The strain along [1-100] under uniaxial stress required for a chosen density in WMoS4 (P-6m2)

In this exercise, the strain along [1-100] under uniaxial stress is varied until the density of WMoS4 (P-6m2) equals 6.400 g/cm³ within 0.008 g/cm³. The values are calculated with PET-MAD-S 1.6+D3(BJ) using UPET. Runs may be carried out at -2, -1, 0, +1 and +2 %, and at no other settings.

At 0 %, the initial run gives 6.319 g/cm³. We know from physics that stretching a crystal usually lowers its density. With the present value too low, the appropriate next setting is -2 %, and the calculation there gives 6.395 g/cm³. This lies within the tolerance of the target, and the search ends here after two runs.